The aim is to find, among 11 barium-doped crystals, one whose substitution energy equals 6.22 eV within 0.40 eV. Candidates are calculated one at a time with HSE06, using the unnamed plane-wave code.

Earlier calculations provide the change in volume per atom of each candidate, listed as follows.

| candidate | crystal structure | defect | change in volume (%) |
|---|---|---|---|
| MgO2 | Pa-3 | Ba-doped, cell of 48 atoms | 5.0 |
| SrGa2Te4 | Cccm | Ba-doped, cell of 28 atoms | 1.7 |
| Hf3N4 | I-43d | Ba-doped, cell of 28 atoms | 9.9 |
| SrTiO3 | I4/mcm | Ba-doped, cell of 40 atoms | 6.9 |
| ZrO2 | P4_2/nmc | Ba-doped, cell of 48 atoms | 3.7 |
| CaWO4 | I4_1/a | Ba-doped, cell of 24 atoms | 7.4 |
| SrSiO3 | cubic perovskite | Ba-doped, cell of 40 atoms | 1.4 |
| CaAl2Ni3 | P6/mmm | Ba-doped, cell of 36 atoms | 1.8 |
| Na2Ge3P3 | C2/m | Ba-doped, cell of 32 atoms | 2.4 |
| TiN | rock salt | Ba-doped, cell of 54 atoms | 4.2 |
| KNbO3 | Amm2 | Ba-doped, cell of 30 atoms | -1.5 |

For barium-doped crystals, earlier results indicate that the substitution energy is mostly higher where the change in volume per atom is larger. This trend guides the search.

We start with Ba-doped SrSiO3, which gives 1.45 eV.

To raise the result, we select Ba-doped MgO2, with a larger change in volume per atom of 5.0 %. Its value is 1.89 eV.

Being below the target, the result calls for a larger change in volume per atom. The next candidate, Ba-doped CaWO4 at 7.4 %, gives 0.48 eV.

With Ba-doped CaWO4, the result departs further from the target, contrary to expectation. Factors other than the change in volume per atom therefore matter, and we continue. Being below the target, the result calls for a larger change in volume per atom. The next candidate, Ba-doped Hf3N4 at 9.9 %, gives 6.42 eV.

The search is thus complete after four runs, with this crystal as the result.